Volume per atom as a selection criterion for crystals of four elements

A crystal is sought among 11 crystals of four elements whose volume per atom lies within 1.00 Å³ of 15.09 Å³. The candidates are calculated in turn with PBE, run in VASP.

The search is guided by the mean atomic mass, which is known for all candidates:

```
candidate,mean atomic mass (u)
La2YSc3O9 (P-3m1),43.04
Rb2CdSnBr6 (P4/mmm),88.15
Cr3Co3IrC7 (Cmcm),43.51
Y6FeCo3Ni14 (R3m),66.16
Pb4Te2SeS (P3m1),149.38
TiSnAs2Se2 (Imm2),79.06
Y2AlInN4 (I-4m2),46.96
PtSnPbC (P3m1),133.25
LaTi2AgO6 (P4/mmm),43.85
Na3Tl2Ag3Se4 (Cm),93.10
Sc5AlIn2N8 (P3m1),37.09
```

Among crystals of four elements, earlier results show a common trend: the higher the mean atomic mass, the larger the volume per atom, in most cases. This trend directs the search.

First, Y2AlInN4 is calculated, with a volume per atom of 13.03 Å³. A candidate with a higher mean atomic mass should bring the value up. The next one is TiSnAs2Se2, whose mean atomic mass is 79.06 u, and it gives 22.40 Å³. The value is too high. Moving to a lower mean atomic mass, we calculate Y6FeCo3Ni14, whose mean atomic mass is 66.16 u, and obtain 14.45 Å³. The search ends here after three runs: this crystal meets the target.